What strain along [100] under uniaxial stress gives TiTaCo6 (P4/mmm) a density of 10.59 g/cm³, within 0.01 g/cm³? PBEsol calculations in SIESTA 5.4.2 provide the answer. The choice is limited to -3, -1.5, 0, +1.5 and +3 %, since runs are possible only there.

Starting at -1.5 %, the value is 10.74 g/cm³.
The value so far is too high. Since stretching a crystal usually lowers its density, the next setting is 0 %, which gives 10.69 g/cm³.
By a straight line through the last two points the target lies at about +3.0 %. The run at +3 %, nearest to it, gives 10.59 g/cm³.
This is within the tolerance, so the search ends after three runs.